Here we search 14 crystals that contain tantalum for a volume per atom of 27.0 Å³ within 0.3 Å³. We run r2SCAN calculations in the unnamed plane-wave code, one candidate after the other.

To guide the search we use the mean atomic mass, already known for each candidate and listed below.

| candidate | structure | mean atomic mass (u) |
|---|---|---|
| ZrTaSi | P4/nmm | 100.1 |
| TaTe2 | Pa-3 | 145.4 |
| ZrTaC2 | I4_1/amd | 74.0 |
| TaZn2N3 | Cmc2_1 | 59.0 |
| ZrTaC2 | R-3m | 74.0 |
| HfTa3C4 | P4/mmm | 96.2 |
| TaN | zinc blende | 97.5 |
| Ta3AlNi8 | R3m | 86.6 |
| MgHfTa2O8 | P2 | 57.7 |
| LaTaPb2O6 | I4/m | 83.0 |
| TaVMoO8 | P1 | 41.4 |
| TaNb | P4/nmm | 136.9 |
| Ta2VN3 | R32 | 75.8 |
| Ba3TaPb2O9 | P4/mmm | 76.8 |

For crystals that contain tantalum, earlier results give a useful rule: the mean atomic mass and the volume per atom mostly rise together, so a higher mean atomic mass points to a larger volume per atom. We let this guide the search.

We start with TaNb. Its volume per atom is 18.0 Å³.

Since we are below the target, we move to a higher mean atomic mass. The candidate is TaTe2 (145.4 u), and it gives 26.9 Å³.

This crystal meets the target of 27.0 Å³ within the tolerance, so it is the one we were looking for. The search took two runs.